The task is to find the biaxial strain in the (001) plane at which the minimum optical phonon frequency of InAu2Pd (P4/mmm) reaches 73.1 cm⁻¹, within 0.6 cm⁻¹. PBEsol calculations in VASP 6.6.1 provide the answer. We can run calculations only at -3, -2, -1 and 0 %.

We start at 0 % and obtain 76.8 cm⁻¹. The search opens at the extreme end of the range, and the result there is too high. That leaves settings on one side only. We run -1 % next and obtain 73.5 cm⁻¹. This is close enough to 73.1 cm⁻¹ to meet the tolerance, so no further runs follow.